Among 14 crystals of space group I-4m2, I searched for one with a volume per atom of 29.1 Å³, within 0.7 Å³. The calculations used PBEsol in VASP, one candidate per run. Below is the mean atomic mass of each candidate, known before the search.

<table>
<tr><th>candidate</th><th>mean atomic mass (u)</th></tr>
<tr><td>InPbBiTe4</td><td>149</td></tr>
<tr><td>Al5AsP2N2</td><td>30</td></tr>
<tr><td>Na2MnCoO4</td><td>28</td></tr>
<tr><td>TiNbO4</td><td>34</td></tr>
<tr><td>SnAs2Te4</td><td>111</td></tr>
<tr><td>InAgAu2</td><td>154</td></tr>
<tr><td>ZrTa3Si4C8</td><td>53</td></tr>
<tr><td>Li2LaNdO4</td><td>45</td></tr>
<tr><td>MnHg2S3</td><td>92</td></tr>
<tr><td>Al5Sb2P3</td><td>47</td></tr>
<tr><td>In2BAs2P</td><td>70</td></tr>
<tr><td>Al4GaAs3P2</td><td>46</td></tr>
<tr><td>ZrHfCN</td><td>74</td></tr>
<tr><td>ErMnCoSi2</td><td>67</td></tr>
</table>

Earlier results tell us something about crystals of space group I-4m2. When the mean atomic mass is higher, the volume per atom is mostly larger too. I relied on that.

1. The first candidate is In2BAs2P. Its volume per atom comes out as 21.9 Å³.
2. The result is below the target. I moved to a crystal with a higher mean atomic mass, SnAs2Te4 with 111 u. It comes out at 29.1 Å³.

This is the one. The search among the crystals stops here.